# Search among crystals of space group R-3m for a target density

The question was which of 11 crystals of space group R-3m came to a density of 9.4 g/cm³, within 0.3 g/cm³. Candidates were calculated one after the other with EAM in LAMMPS. Listed below is the mean atomic mass of each candidate, known in advance.

```
candidate  mean atomic mass (u)
W3Mo                      161.9
Fe5Cu3                     58.7
Fe2Ni5                     57.9
Co3Pd                      70.8
Co2NiCu                    60.0
Ta7Fe6                    123.2
Co3AgW2                   108.7
Ta3Mo2                    146.9
CoCuPt2                   128.2
CoCu3                      62.4
Ni4Pt                      86.0
```

Earlier results for crystals of space group R-3m showed that those with a higher mean atomic mass mostly had a higher density. This guided the choice of candidates. Started with CoCu3, which gave 8.9 g/cm³. Result too low. Moved to a higher mean atomic mass with Co3Pd (70.8 u): 9.6 g/cm³. That matched the target of 9.4 g/cm³ within the tolerance, and the search among crystals stopped here.